The pressure that brings the density of Li2TiMoO6 (P4/mmm) to 3.74 g/cm³ ± 0.02 g/cm³ is sought, using PET-MAD-S 1.6 in UPET 0.3.1. Runs are possible only at 0, 5, 10 and 20 GPa.

The first run, at 20 GPa, gives 4.09 g/cm³. The current value is too high, and pressure raises the density. The search therefore moves to 5 GPa. The result there is 3.84 g/cm³. The last two runs, joined by a straight line, meet the target at roughly −1.0 GPa. The next run is at 0 GPa: 3.75 g/cm³. The result lies within the tolerance, and no further runs are needed.